The aim was to find which of 12 films with (110) faces that contain antimony had a surface energy of 1.23 J/m², within 0.03 J/m². The surface energy was calculated with PBE in VASP for one candidate at a time. Previously calculated values of the mean nearest-neighbour distance for the candidates were as follows.

```
candidate       crystal structure    film  mean nearest-neighbour distance (Å)
MgPtSb(110)          half-Heusler   6.7 Å                                2.677
ZnSnSb2(110)                I-42d   9.0 Å                                2.714
GaSb(110)             zinc blende  17.6 Å                                2.682
Ga2SbP(110)                Pmn2_1  10.7 Å                                2.433
Ba2AgSb(110)              Heusler  14.8 Å                                3.551
LiPd2Sb(110)              Heusler   6.8 Å                                2.653
CdAuSb(110)          half-Heusler   4.7 Å                                2.771
Ni3Sn2Sb2(110)               C2/m   7.7 Å                                2.550
MnPtSb(110)          half-Heusler   8.8 Å                                2.625
Li2PtSb(110)                F-43m   6.7 Å                                2.627
BSb(110)              zinc blende   9.3 Å                                2.251
MnNiSb(110)          half-Heusler   4.2 Å                                2.433
```

The choice of candidates was guided by earlier results for films with (110) faces that contain antimony, in which the surface energy was mostly lower where the mean nearest-neighbour distance was larger.

Starting with ZnSnSb2(110), the calculation gave 0.44 J/m². As the value fell short of the target, the next candidate was Ga2SbP(110), whose mean nearest-neighbour distance was smaller at 2.433 Å. The result was 0.37 J/m². For Ga2SbP(110), the result moved in the wrong direction, so the mean nearest-neighbour distance alone did not determine the outcome. To raise the result, a candidate with a smaller mean nearest-neighbour distance was selected, namely BSb(110) (2.251 Å). It gave 1.22 J/m². This crystal satisfied the requirement of 1.23 J/m², and the search closed after three runs.